Finding the biaxial strain in the (001) plane that gives AlGaInP3 (Imm2) the wanted minimum direct gap

Here we search for the biaxial strain in the (001) plane that gives AlGaInP3 (Imm2) a minimum direct gap of 1.317 eV, within 0.010 eV. Each run is a calculation with PBEsol in VASP. The available settings are 0, +1, +2 and +3 %, and runs can only be done at these values.

We start at 0 % and get 1.422 eV. Here is what we know so far: the first run used the end of the range, and its value is too high. The remaining settings all lie on one side of it. Trying +1 % next, we get 1.369 eV. A straight line through the last two runs reaches the target at about +2.0 %. The nearest setting available is +2 %, and it gives 1.312 eV. With 1.312 eV at +2 %, we have reached the target of 1.317 eV, after three runs.